Among 11 crystals that contain gallium, one with an effective electron mass of 0.45 mₑ, within 0.01 mₑ, is sought. Calculations with RPBE in SIESTA are run one candidate at a time. The table below shows the minimum direct gap for each candidate. The values come from earlier calculations.

| candidate | structure | minimum direct gap (eV) |
|---|---|---|
| YAlGaN3 | Imm2 | 1.244 |
| ScGaCu2O4 | P-3m1 | 1.250 |
| AlGaInP3 | P3m1 | 1.039 |
| AlGa5N6 | Cm | 1.989 |
| AlGaO3 | R3m | 2.698 |
| GaInO3 | R32 | 1.338 |
| LaGa2BiO6 | R32 | 2.349 |
| GaCuSeS | Cc | 0.387 |
| ScAlGaN3 | Imm2 | 2.016 |
| NbGaC2 | P6_3mc | 0.753 |
| ScGaO3 | R3m | 1.862 |

For crystals that contain gallium, earlier results link the minimum direct gap and the effective electron mass. A larger minimum direct gap mostly means a larger effective electron mass. The choice of candidates follows this rule. The first candidate is NbGaC2. Its effective electron mass comes out at 0.34 mₑ. Too low. A crystal with a larger minimum direct gap is next. ScGaCu2O4 has 1.250 eV and gives 0.45 mₑ. This matches the target of 0.45 mₑ. The search stops with this crystal.